Stillinger-Weber calculations in LAMMPS 22 Jul 2025 are used to find at which biaxial strain in the (0001) plane the density of GaN (wurtzite) equals 6.09 g/cm³, within 0.01 g/cm³. Calculations can be carried out only at the following settings: -0.75, 0, +0.75 and +1.5 %.

At 0 %, the first run gives 6.05 g/cm³. So far the result is too low, and stretching a crystal usually lowers its density. This points to −0.75 % as the next setting, which yields 6.11 g/cm³. Since −0.75 % and 0 % are adjacent settings whose results enclose the target of 6.09 g/cm³, no further setting can be tried, and neither result is within the tolerance. The closest value is 6.11 g/cm³, from −0.75 %. By linear interpolation, the target would be reached at about −0.50 %.